# Identifying, among films that contain zinc, a crystal with a specified ionisation energy

Which of 14 films that contain zinc has an ionisation energy of 5.98 eV, to within 0.09 eV? To answer this, the ionisation energy is calculated with PBEsol in SIESTA for one candidate at a time. Prior to these calculations, all structures were relaxed with PBE.

For each candidate, the band gap has been determined in earlier calculations. These values are collected below.

| candidate | crystal structure | film | band gap (eV) |
|---|---|---|---|
| Sr2ZnWO6(010) | P2_1/c | 5.7 Å | 2.990 |
| ZnSnN2(11-20) | R3m | 6.8 Å | 0.304 |
| ScZnInO4(11-20) | R3m | 8.6 Å | 1.763 |
| ZnAlInO4(11-20) | R3m | 6.6 Å | 1.732 |
| Ba3ZnP2S(110) | P4/mmm | 6.6 Å | 0.905 |
| CaZn2Sb2(11-20) | P-3m1 | 9.0 Å | 0.895 |
| ZnWO4(001) | P2/c | 10.0 Å | 3.146 |
| Zn2Cd3Se3S2(010) | Cm | 4.2 Å | 2.423 |
| Zn4CdSeS4(11-20) | R3m | 7.9 Å | 2.185 |
| Zn4CdTeS4(010) | R3m | 6.0 Å | 2.066 |
| Ba2ZnMoO6(110) | Fm-3m | 11.6 Å | 1.883 |
| Zn4CdSe5(100) | I-4m2 | 8.2 Å | 1.782 |
| ZnSiSb2(11-20) | R3m | 4.3 Å | 0.704 |
| ZnCdSeS(11-20) | P3m1 | 4.1 Å | 2.803 |

In earlier results for films that contain zinc, the band gap and the ionisation energy mostly rise together, those with a larger band gap having a higher ionisation energy. This serves as a guide to the choice.

For Ba3ZnP2S(110), the first candidate, the calculation yields 2.82 eV. This result is too low, so a crystal with a larger band gap is taken next: ZnWO4(001), with a band gap of 3.146 eV. It gives 7.55 eV. A straight line through the last two results places the target at a band gap of about 2.402 eV. Of the remaining candidates, Zn2Cd3Se3S2(010) comes closest, with 2.423 eV, and gives 6.02 eV. Accordingly, this is the crystal that was looked for, and no further candidates need be examined.